Task: find the pressure at which the mean nearest-neighbour distance of Zr3Al3C5 (P6_3/mmc) reached 2.124 Å, within 0.001 Å. Calculations were run with r2SCAN in VASP 6.6.1. Runs were possible only at 0, 1.5, 3, 4.5 and 6 GPa.

Run 1 was made at 0 GPa and gave 2.143 Å. So far the result was too high. It is known that pressure usually brings the atoms closer together. On that basis 1.5 GPa was chosen next. It gave 2.138 Å. From a straight line through the last two points, the target lay at about 5.7 GPa. At 6 GPa, the nearest available setting, the result was 2.124 Å. The result lay within the tolerance, so the search stopped there.